This record asks which of 8 crystals of space group P3m1 that contain sulfur has a mean nearest-neighbour distance of 2.35 Å, to within 0.01 Å. The mean nearest-neighbour distance is calculated for one candidate at a time with PBEsol in SIESTA 5.4.2.

The table below gives the known mean atomic mass for every candidate.

| candidate | mean atomic mass (u) |
|---|---|
| MgZn5S6 | 45 |
| CdHg3TeS3 | 117 |
| CdHgTeS | 118 |
| MgCdSeS | 62 |
| ZnHg3Te2S2 | 123 |
| AgSbSO | 69 |
| CdPbS2 | 96 |
| CdHgS2 | 94 |

Earlier work on crystals of space group P3m1 that contain sulfur suggests that their mean atomic masses and mean nearest-neighbour distances mostly rise together, a higher mean atomic mass going with a larger mean nearest-neighbour distance. That guided the selection here.

1. A first calculation for CdHgS2 returns 2.52 Å.
2. As the result exceeds the target, the next candidate has a lower mean atomic mass. MgZn5S6 (45 u) yields 2.34 Å.

That matches 2.35 Å closely enough, so the search stops after two runs.